The task here is to pick out, from 9 crystals of space group P3m1, one with an effective electron mass of 0.176 mₑ to within 0.010 mₑ. The effective electron mass is calculated one crystal after another, using LDA in SIESTA 5.4.2. Structures: relaxed earlier with PBEsol, then used as they were.

The table lists the minimum direct gap of each candidate, known from previous calculations.

```
candidate	minimum direct gap (eV)
Mg6TeSe4S	1.520
YScGaN3	1.695
MgZn2O3	1.352
AlGa5N6	2.292
AlB3P2N2	1.155
AlGaInP3	1.002
Zn2CdHgS4	0.736
AlGa5As6	0.502
YScN2	1.856
```

Past results on crystals of space group P3m1 point one way. A larger minimum direct gap usually comes with a larger effective electron mass, and that helps decide what to try. The first run is for Zn2CdHgS4: 0.106 mₑ. The result is below the target, so the next candidate should have a larger minimum direct gap. AlGaInP3 has 1.002 eV and comes out at 0.117 mₑ. Too low. Going to a larger minimum direct gap, I picked AlB3P2N2 (1.155 eV), which gives 0.417 mₑ. Nothing found after three runs. The goal was 0.176 mₑ, and the results point to a minimum direct gap somewhere between 1.002 eV and 1.155 eV. No candidate left to try sits in that range. The nearest value came from AlGaInP3, with 0.117 mₑ.